Finding the biaxial strain in the (010) plane at which Si2GeO6 (C2) reaches a target minimum direct gap

The minimum direct gap of Si2GeO6 (C2) is to be brought to 5.42 eV, within 0.01 eV. The required biaxial strain in the (010) plane is found by runs with r2SCAN, done in VASP. A separate method, PBE, was used earlier to relax the structures. The runs are limited to -1.6, -0.8, 0, +0.8 and +1.6 %.

The search is started at 0 %. The result is 5.38 eV. This is too low. From one run, the direction is not known. So a second run is made at -0.8 %. It gives 5.42 eV. This is within the tolerance, and the search ends.